**Search among crystals of space group Cm for a given effective hole mass**

Which of 11 crystals of space group Cm has an effective hole mass of 0.546 mₑ, within 0.040 mₑ? The effective hole mass is calculated with LDA in SIESTA, one candidate at a time. The table gives the band gap of the candidates, known from earlier calculations.

```json
[
  {"candidate": "Al4SbAsP2", "band gap (eV)": 0.74},
  {"candidate": "ZrSi2SnSO7", "band gap (eV)": 1.48},
  {"candidate": "AlB3N4", "band gap (eV)": 4.41},
  {"candidate": "AlGa4Sb2P3", "band gap (eV)": 0.53},
  {"candidate": "Mg3Zn3Se5S", "band gap (eV)": 1.75},
  {"candidate": "MgZn6CdO8", "band gap (eV)": 0.99},
  {"candidate": "Ti4Pb2ClO9F", "band gap (eV)": 2.16},
  {"candidate": "Y3Sc2Al3N8", "band gap (eV)": 1.17},
  {"candidate": "Mg5CdSe4S2", "band gap (eV)": 2.43},
  {"candidate": "Al2Ga2InAs5", "band gap (eV)": 0.79},
  {"candidate": "AlIn3Se4", "band gap (eV)": 0.50}
]
```

Among crystals of space group Cm, a larger band gap has mostly gone with a larger effective hole mass in earlier results, and the search uses this as a guide.

1. The calculation for AlB3N4 comes first and yields 0.962 mₑ.
2. Too high, so the search moves to a smaller band gap. The choice is Mg5CdSe4S2, with 2.43 eV, which gives 0.557 mₑ.

This is the crystal that was looked for, and the search stops here.